For LaAgSeO (I4_1md), the pressure is adjusted until the calculated density lies within 0.03 g/cm³ of 7.49 g/cm³. All runs use PET-MAD-S 1.6+D3(BJ) in UPET. Only the settings 0, 2, 4 and 6 GPa can be computed.

The first run, at 0 GPa, gives 7.09 g/cm³.

It is known that pressure raises the density. With the present value too low, the next run uses 2 GPa and gives 7.31 g/cm³.

From the last two runs a linear estimate gives about 3.6 GPa, so the next run is at 4 GPa, the nearest setting to it. It returns 7.48 g/cm³.

The result lies within the tolerance, so the search ends here.

A complete record of the runs, in the order carried out, is given below.

```
pressure (GPa),density (g/cm³)
0,7.09
2,7.31
4,7.48
```